# Thickness of a film with (0001) faces needed for a chosen band gap in CdSnO3 (R-3)

I want the thickness of a film with (0001) faces at which the band gap of CdSnO3 (R-3) reaches 1.31 eV, within 0.03 eV. I calculate it with PBEsol in VASP 6.6.1. The available settings are 5, 10, 15 and 20 Å, and nothing in between.

I start at 5 Å. It gives 1.98 eV.

I started at one end of the available settings and the value was too high. Every remaining setting lies on one side. With 10 Å the value is 1.65 eV.

Right direction, but not far enough. I go on to 15 Å. It gives 1.44 eV.

The last step went the right way, only not far enough. At 20 Å the result is 1.33 eV.

That is within the tolerance, so I stop here.